The aim here is to find the biaxial strain in the (110) plane at which Ta (bcc) has a mean nearest-neighbour distance of 2.81 Å, give or take 0.01 Å. Each run uses r2SCAN in VASP. For this, the options are 0, +1.5, +3 and +4.5 %, with nothing outside that list.

The first run, at 0 %, gives 2.86 Å.

Run one used an extreme setting, and its value was too high. That leaves settings on one side only, and +1.5 % comes next, giving 2.85 Å.

The last step went the right way but not far enough, so the next run goes further, to +3 %. It gives 2.83 Å.

A straight line through the last two runs reaches the target at about +4.5 %. The nearest available setting is +4.5 %, which gives 2.81 Å.

That falls within tolerance, which finishes the search in four runs.